Setting the density of ZrMn2 (P6_3/mmc) by adjusting the share of Zr replaced by Hf

Question: at which share of Zr replaced by Hf does the density of ZrMn2 (P6_3/mmc) reach 7.66 g/cm³, within 0.20 g/cm³? Calculations with SevenNet-0 in SevenNet answer it. Calculations can be done at 0, 25, 50, 75 and 100 % and at no other settings.

At 100 %, the first run gives 11.29 g/cm³. Because the first run already sits at the end of the available range and its result is too high, the search continues on the one remaining side with 75 %, which yields 10.38 g/cm³. A straight line through the two latest runs hits the target at about 0 %. At 0 %, the nearest available setting, the result is 7.70 g/cm³. The result is within tolerance, which ends the search after three runs.